Our task is to find, among 9 crystals of two elements, a crystal whose band gap is 0.889 eV, within 0.200 eV. We use AM05 in Elk and calculate one candidate after another. The crystal structures themselves come from an earlier relaxation with PBE, a separate method. Here is the mean atomic mass of each candidate, which is already known:

```
candidate	structure	mean atomic mass (u)
AlN	P6_3/mmc	20.49
WMo	P2_1/m	139.90
La2O3	P-3m1	65.16
RbF	rock salt	52.23
AlCd	R-3m	69.70
NaF	rock salt	20.99
RbF	CsCl type	52.23
ZnSe	wurtzite	72.18
GaN	wurtzite	41.87
```

To choose well, we use what earlier results show for crystals of two elements, namely that a higher mean atomic mass mostly comes with a smaller band gap.

For NaF, the first one we try, the band gap is 6.166 eV.

That is too high, so next we try a crystal with a higher mean atomic mass: ZnSe, whose mean atomic mass is 72.18 u. It gives 1.166 eV.

To bring the value down, we go to a crystal with a higher mean atomic mass: WMo, at 139.90 u. This gives 0.000 eV.

This search ends without finding the crystal we wanted. According to the results so far and the rule we used to choose candidates, its mean atomic mass should lie between 72.18 u and 139.90 u. None of the untried candidates has a mean atomic mass in that range. Over all three runs, the closest result was the one for ZnSe, at 1.166 eV.